Here the candidates are 15 crystals of space group P-3m1 that contain cobalt, and the target is a density of 8.72 g/cm³ within 0.30 g/cm³. We compute it with PBEsol in GPAW for one crystal at a time. The table lists the mean atomic mass of the candidates, which is known in advance.

| candidate | mean atomic mass (u) |
|---|---|
| MnFe3Co2 | 56.7 |
| CoCuSn2 | 90.0 |
| Co2PdSi6 | 43.6 |
| CoRu | 80.0 |
| Co2NiSi6 | 38.3 |
| Al3CoIr2 | 87.4 |
| CoNi2O3 | 37.4 |
| Fe3Co2Pd | 65.3 |
| Co2IrSi6 | 53.2 |
| Co2PtSi6 | 53.5 |
| Al2FeCo3 | 47.8 |
| Al6CoCu2 | 38.7 |
| Al3Co | 35.0 |
| Al3CoNi2 | 42.9 |
| AlFe2Co3 | 52.6 |

Among crystals of space group P-3m1 that contain cobalt, a higher mean atomic mass has so far mostly gone with a higher density. This guides the choice of the next candidate.

The first calculation, for Al3Co, gives 4.13 g/cm³. With the value too low, the next choice is Fe3Co2Pd, which has a higher mean atomic mass of 65.3 u and gives 9.09 g/cm³. Drawing a straight line through the last two results, we expect the target at a mean atomic mass of roughly 63.0 u. We take MnFe3Co2 (56.7 u) and obtain 8.53 g/cm³. That makes it the crystal we set out to find.